## Choosing the share of Cd replaced by Hg that gives Cd8Te6SeS (Pmm2) a wanted transverse speed of sound

We look for the share of Cd replaced by Hg at which Cd8Te6SeS (Pmm2) has a transverse speed of sound of 1.24 km/s. A deviation of up to 0.01 km/s is accepted. The calculations use MACE-MPA-0+D3(BJ) in MACE 0.3.16. The only settings that can be computed are 0, 37.5, 50 and 100 %.

The first run is at 37.5 %. It gives 1.38 km/s. The value so far is too high. The direction of change is not yet known. A run at 50 % is made to find it. It gives 1.35 km/s. A straight line through the two latest runs suggests about 96 %. The run is made at 100 %, the closest available setting. It gives 1.24 km/s. That meets the target of 1.24 km/s. No further runs are needed.

The runs described above are summarized in the next table. Their order is the order in which they were made.

```
share replaced (%)	transverse speed of sound (km/s)
37.5	1.38
50	1.35
100	1.24
```